We look for the biaxial strain in the (110) plane at which HgZnTe2 (P-4m2) has a density of 6.497 g/cm³. A result within 0.020 g/cm³ of this counts as a match. All runs use PET-OMat-S in UPET. We cannot choose any setting we like here. The only ones we can run are -3, -1.5, 0, +1.5 and +3 %.

We begin at -3 %. This first run gives 6.719 g/cm³. Let us use what we know from physics. The current value is too high, and stretching a crystal usually lowers its density. That points us toward -1.5 %, and the calculation gives 6.628 g/cm³. The last two runs define a straight line, and that line reaches the target near +0.7 %. The closest setting on offer is 0 %. It gives 6.545 g/cm³. A linear estimate from the last two runs puts the target at about +0.9 %. The nearest setting we can use is +1.5 %, which gives 6.467 g/cm³. The search stops here with no match. A straight line between the results for 0 % and +1.5 % reaches 6.497 g/cm³ at about +0.9 %, but those two neighbouring settings are the nearest we can use, and neither result is within the tolerance. The closer one is +1.5 %, at 6.467 g/cm³.

For reference, here are all the runs from this example, listed in the order they were made.

```
strain (%)	density (g/cm³)
-3	6.719
-1.5	6.628
0	6.545
1.5	6.467
```